An electron affinity of 4.739 eV, within 0.080 eV, is the target of this search among 11 single layers. For each candidate, the electron affinity is obtained from a separate LDA calculation in GPAW. Prior to these calculations, all structures were relaxed with rev-vdW-DF2.

Below, each candidate is listed with its band gap from earlier calculations.

| candidate | band gap (eV) |
|---|---|
| Ge4TeSeS2 | 1.112 |
| CrAgP2Se6 | 0.841 |
| MnI2 | 0.752 |
| AlTlBr4 | 2.525 |
| SnO | 2.483 |
| BAs | 0.777 |
| MgCl2 | 5.809 |
| MnPtS4 | 0.356 |
| PtSe2 | 1.251 |
| CrCl3 | 1.551 |
| GaSBr | 1.304 |

The choice of candidates is guided by earlier results for single layers, in which a larger band gap mostly goes with a smaller electron affinity.

As the first candidate, SnO is calculated, and its electron affinity comes out as 3.184 eV. The last result falls short of the target. A candidate with a smaller band gap is therefore calculated: MnPtS4 (0.356 eV), which yields 5.925 eV. Drawing a straight line through the last two points, the target should sit near a band gap of 1.276 eV. PtSe2 is nearest among those left, with 1.251 eV, and comes out at 4.638 eV. A linear estimate from the last two results places the target near a band gap of 1.181 eV. The closest remaining candidate is Ge4TeSeS2, at 1.112 eV, which yields 3.642 eV. Contrary to expectation, Ge4TeSeS2 gives a value further from the target. This indicates that the band gap is not all that counts, and further candidates are considered. A smaller band gap is sought in the next candidate because the last result lies below the target. This leads to MnI2, with 0.752 eV, which gives 4.750 eV. The search ends here, since this crystal reaches the target of 4.739 eV within the tolerance after five runs.